The question here is which biaxial strain in the (100) plane sets the mean nearest-neighbour distance of Lu2AsPO8 (I-4m2) to 1.7347 Å, within 0.0003 Å, and we answer it with SevenNet-0+D3(BJ) calculations in SevenNet 0.13.0. The available settings are -1.6, -0.8, 0, +0.8 and +1.6 %, and no others.

We start at 0 % and obtain 1.7325 Å. The current result is too low. It is known that stretching a crystal usually moves its atoms apart. The search accordingly steps to +1.6 %, where the value becomes 1.7356 Å. A linear estimate from the last two runs places the target near +1.14 %. We run at +0.8 %, the closest setting available, and obtain 1.7341 Å. The target of 1.7347 Å lies between the results for +0.8 % and +1.6 %, two neighbouring settings, but neither result falls within the tolerance. The closer of the two is +0.8 %, with 1.7341 Å. A straight line between both results reaches the target at about +1.12 %.